Matching a wanted density within crystals that contain tin

Which of 8 crystals that contain tin has a density of 7.640 g/cm³, within 0.200 g/cm³? We calculate the density for one candidate at a time with MACE-MPA-0 in MACE 0.3.16. The table below lists the known mean atomic mass for every candidate.

| candidate | mean atomic mass (u) |
|---|---|
| Cu3Pd3Sn2 (R-3m) | 93.41 |
| Mg2TiSn3O10 (Cm) | 38.29 |
| Si7GeSnC7 (P3m1) | 29.50 |
| Li2CdSn (Heusler) | 61.25 |
| Ni5Sn (R32) | 68.70 |
| Ge4SnC (P2_1) | 70.21 |
| CuSnSb2 (Heusler) | 106.44 |
| Sr2ZrSnO6 (C2/m) | 48.12 |

The search draws on earlier results for crystals that contain tin, which show that a higher mean atomic mass mostly comes with a higher density.

1. For the first candidate, Si7GeSnC7, the calculation yields a density of 4.012 g/cm³.
2. Since the value is too low, the next choice is Ni5Sn, with a higher mean atomic mass of 68.70 u. The calculation returns 9.312 g/cm³.
3. From a straight line through the two latest points, the target lies at a mean atomic mass of about 56.33 u. Among the rest, Li2CdSn with 61.25 u is closest. It returns 5.380 g/cm³.

The search ends here without a match. The results so far and the search rule place the wanted crystal at mean atomic mass between 61.25 u and 68.70 u, but none of the untried candidates falls in that range. The closest result is that of Ni5Sn, at 9.312 g/cm³.